The share of Ga replaced by In giving a Debye temperature of 213 K ± 3 K for GaSb (zinc blende) is sought. Runs are made with PBEsol in Quantum ESPRESSO. The available settings are limited to 0, 25, 50, 75 and 100 %.

At 100 %, 192 K is obtained. 75 % was chosen next, because the first run, made at one end of the range, had given a value that was too low and left settings on only one side. It gave 201 K. The linear estimate is about 42 %. Nearest setting: 50 %. Result: 213 K. This meets the target of 213 K within the tolerance. No further runs were made.